# Finding a crystal with a given Young's modulus among crystals with the bcc structure

Question: which of 9 crystals with the bcc structure has a Young's modulus of 140.8 GPa, within 3.0 GPa? The Young's modulus is calculated for one candidate at a time with SevenNet-0 in SevenNet. Volume per atom of each candidate, from earlier calculations:

| candidate | volume per atom (Å³) |
|---|---|
| Ti | 17.20 |
| Ta | 18.30 |
| Li | 20.14 |
| Fe | 11.52 |
| K | 75.75 |
| Mo | 15.89 |
| W | 16.23 |
| Na | 37.17 |
| Sb | 27.09 |

Among crystals with the bcc structure, those with a larger volume per atom have mostly had a lower Young's modulus in earlier results. The choice follows this trend.

Starting with Na, the Young's modulus comes out as 6.0 GPa. Since the value is below the target, Mo follows, with its smaller volume per atom of 15.89 Å³. It gives 46.9 GPa. A smaller volume per atom should raise the result. Candidate Fe (11.52 Å³) gives 139.7 GPa. This crystal meets the target within tolerance, found after three runs. End of search.